CsCu2Br3 (Cmcm): strain along [010] under uniaxial stress required for a target transverse strain

The question is at which strain along [010] under uniaxial stress the transverse strain of CsCu2Br3 (Cmcm) reaches -0.244 %, within 0.020 %. Calculations with PBEsol in GPAW answer it. No settings other than -1, -0.5, +0.5 and +1 % were accessible to the calculations.

A first calculation at +0.5 % gives -0.112 %. The result is too high, and because a crystal that is stretched in one direction usually shrinks across it, the search moves to +1 %, where the value is -0.238 %. This falls within the tolerance, which concludes the search.